At which biaxial strain in the (0001) plane does the volume per atom of WN (P6_3/mmc) come to 10.056 Å³, within 0.040 Å³? The search answers this with PBE calculations in Quantum ESPRESSO. Calculations are available only at -3, -1.5, 0, +1.5 and +3 %.

The first run is at 0 %. It gives 10.271 Å³. A result that is too high calls for a change of setting. The change is chosen because stretching a crystal usually gives it more volume. -3 % is taken next. It yields 9.832 Å³.

A linear estimate from the last two runs puts the target near -1.5 %. The closest setting that can be used is -1.5 %. The run there gives 10.051 Å³. The target of 10.056 Å³ is reached within the tolerance. The search ends after three runs.